This search covers 8 crystals of space group P2/m. We seek a degree of spin polarisation near the Fermi level of 21.54 % within 1.00 %. Each candidate is calculated in turn with LDA in VASP. The structures come from an earlier relaxation with PBEsol.

For each candidate, the known mean atomic mass is given below.

| candidate | mean atomic mass (u) |
|---|---|
| MnFeB8 | 20 |
| MnMoB8 | 24 |
| FeCoNiPd | 70 |
| MnFeCoNi | 57 |
| MnCrB8 | 19 |
| MnFe5 | 56 |
| MnWB8 | 33 |
| FeCoNiPt | 92 |

Earlier results for crystals of space group P2/m show that a higher mean atomic mass mostly goes with a higher degree of spin polarisation near the Fermi level. This guides the choice.

1. We start with MnFeB8. It gives 5.95 %.
2. Below the target, the search moves to a higher mean atomic mass and takes MnWB8 (33 u). This gives 22.18 %.

This crystal matches the target of 21.54 %. No further candidates are needed.